For ZrSiGe (F222), the share of Zr replaced by Hf giving a volume per atom of 17.436 Å³ (within 0.020 Å³) is determined by a series of PET-OMat-S runs in UPET. No settings other than 0, 25, 50, 75 and 100 % were considered in the runs.

The first calculation, at 50 %, results in 17.333 Å³. This is too low, and the direction of the required change is not known from one run, so a second run is made at 100 %. It gives 17.085 Å³. A straight line through the last two runs reaches the target at about 29 %. The nearest available setting, 25 %, gives 17.438 Å³. With this, the tolerance is satisfied. In total, three runs were made.